One at a time, 12 crystals of three elements are calculated with r2SCAN in the unnamed code until one shows a volume per atom of 25.6 Å³, within 0.5 Å³.

For every candidate the mean atomic mass is already known, as listed below.

```
candidate  structure  mean atomic mass (u)
GaCu6Sn        P-6m2                 71.21
PtSnSe4         Imma                104.95
HfCu2Si2      I4/mmm                 72.35
LiGaSb      P6_3/mmc                 66.14
MnFe2Si      Heusler                 48.68
Al5GaAs6        P3m1                 54.51
TiWO5           I4mm                 44.53
BaZn2P2       I4/mmm                 66.01
Ga3AlN4           Cm                 36.52
Li8GeO6       P6_3cm                 14.94
Zn2SeS          C2/m                 60.45
TaNbAl6       P4/nmm                 54.47
```

Since earlier results for crystals of three elements show a higher mean atomic mass mostly going with a larger volume per atom, the candidates are chosen accordingly. The search starts with Ga3AlN4, which gives 11.1 Å³. Since the result is too low, the next candidate has a higher mean atomic mass. This is PtSnSe4, at 104.95 u, and it gives 25.6 Å³. The crystal thus meets the target within the tolerance, and the search ended.